## Which crystal to pick among bismuth-doped crystals for a target change in volume per atom

Among 13 bismuth-doped crystals, the task is to find one with a change in volume per atom of 2.141 %, within 0.200 %. Candidates were run with PET-OMAD-S in UPET 0.3.1, one by one. Earlier calculations give the following values of distance to the site's neighbours for the candidates.

```
candidate	crystal structure	defect	mean distance to neighbours (Å)
ZnHg2Te3	Cm	Bi-doped, cell of 24 atoms	2.73
HgTe	P3_121	Bi-doped, cell of 24 atoms	2.91
Si3Ge4Sn	Cm	Bi-doped, cell of 32 atoms	2.70
Ba3Zn3P2TeO14	P321	Bi-doped, cell of 46 atoms	2.00
Sn4Pb2Te3Se3	P2/m	Bi-doped, cell of 24 atoms	3.05
La2SnS5	Pbam	Bi-doped, cell of 32 atoms	2.77
Rh3Sn2S2	R-3m	Bi-doped, cell of 28 atoms	2.65
IrTeSe	R3	Bi-doped, cell of 24 atoms	2.73
Zn5TeSe4	R3m	Bi-doped, cell of 30 atoms	2.81
CdPbTe2	R-3m	Bi-doped, cell of 28 atoms	3.15
WSi2	I4/mmm	Bi-doped, cell of 48 atoms	2.74
TiS2	I4_1/amd	Bi-doped, cell of 24 atoms	2.69
SiGe	Pmm2	Bi-doped, cell of 32 atoms	2.66
```

Earlier data on bismuth-doped crystals point the way here. Those with a larger distance to the site's neighbours mostly show a smaller change in volume per atom.

The search begins with Bi-doped Ba3Zn3P2TeO14, which gives 3.216 %.

Too high, so we looked for a larger distance to the site's neighbours. The choice is Bi-doped Rh3Sn2S2, whose distance to the site's neighbours is 2.65 Å, and the result is 2.064 %.

The calculation for Bi-doped Rh3Sn2S2 gives 2.064 %, which meets the target of 2.141 %. In total the search used two runs.